WSiGe (Cm): finding the strain along [010] under uniaxial stress that gives a chosen volume per atom

The question here is at which strain along [010] under uniaxial stress the volume per atom of WSiGe (Cm) reaches 14.455 Å³, within 0.020 Å³. We answer it with r2SCAN calculations in VASP. The available settings for this search are 0, +1, +2 and +3 %, so the answer has to be taken from these alone.

We begin at 0 %, which yields 14.240 Å³. Because stretching a crystal usually gives it more volume, a result that is too low tells us which side of the range to try next. We therefore choose +2 % and obtain 14.448 Å³. This is within the tolerance, and the search ends with two runs in total.